We determine the biaxial strain in the (0001) plane for which the band gap of AlGa2In3P6 (P3m1) comes to 0.79 eV, within 0.01 eV, by a sequence of calculations with PBEsol in VASP 6.6.1. At settings other than -2.4, -1.2, 0, +1.2 and +2.4 %, no runs could be done.

The search begins at -2.4 %, where the result is 0.82 eV.

The first run was made at one end of the available range of settings, and its value was too high. Only settings on one side therefore remain, and the next run, at 0 %, gives 0.73 eV.

Drawing a straight line through the two most recent results gives an estimate of about -1.6 %. At the nearest available setting, -1.2 %, the value is 0.79 eV.

With this value the tolerance is met, and the search is complete.